## The c-axis Drude plasma energy across crystals that contain sodium: looking for a given value

This section searches 10 crystals that contain sodium for one with a c-axis Drude plasma energy of 8.0 eV. A deviation of 0.3 eV is allowed. Each candidate is calculated separately with r2SCAN in the unnamed plane-wave code.

The table below lists the volume per atom of each candidate. These values come from earlier calculations.

```
candidate,volume per atom (Å³)
NaZnGe (P4/nmm),20.110
NaMgGe (P4/nmm),23.634
NaCdSi (P4/nmm),22.983
Na2Au (I4/mcm),24.875
NaAlSi (P4/nmm),20.622
Na2In (I4/mcm),31.699
Na2Zn (I4/mcm),26.134
Na2F (CdI2 type),19.314
Na2Li (I4/mcm),32.900
NaSiSn (P4/nmm),26.489
```

We use a trend to guide the search. For crystals that contain sodium, earlier results link a larger volume per atom to a higher c-axis Drude plasma energy in most cases.

I started with NaAlSi. The calculation gives 0.3 eV.

Since the value is too low, the search moves to a larger volume per atom. The next candidate is Na2In, with 31.699 Å³. It gives 8.2 eV.

The result lies within the tolerance. This crystal is the answer, found after two runs.